The task: find the share of K replaced by Cs at which KCl (rock salt) has a volume per atom of 41.5 Å³, within 0.5 Å³. We use PBE in SIESTA for each run. Pick from 0, 25, 50, 75 and 100 %. Those are the only settings we can run.

The first run, at 0 %, gives 32.4 Å³. Since the first setting was at the end of the list and gave a value that is too low, the remaining settings all lie on one side. We take 50 %. The result is 38.9 Å³. Using a straight line through the last two runs, we expect the target near 70 %. The closest setting is 75 %, and it gives 41.3 Å³. That is within the tolerance, so the search stops here.